# Reaching a chosen mean nearest-neighbour distance in CsPbBr3 (cubic perovskite) by adjusting biaxial strain in the (001) plane

At which biaxial strain in the (001) plane does the mean nearest-neighbour distance of CsPbBr3 (cubic perovskite) reach 3.1460 Å, within 0.0020 Å? To answer this, calculations with LDA in Quantum ESPRESSO are run at several settings. The settings available for the runs are limited to -0.75, 0, +0.75 and +1.5 %.

A first calculation at 0 % returns 3.1269 Å. The result up to this point is too low. It is known that stretching a crystal usually moves its atoms apart, so the setting has to be shifted accordingly, and with +1.5 % the calculation gives 3.1453 Å. With this result inside the tolerance, the search stops, having taken two runs in total.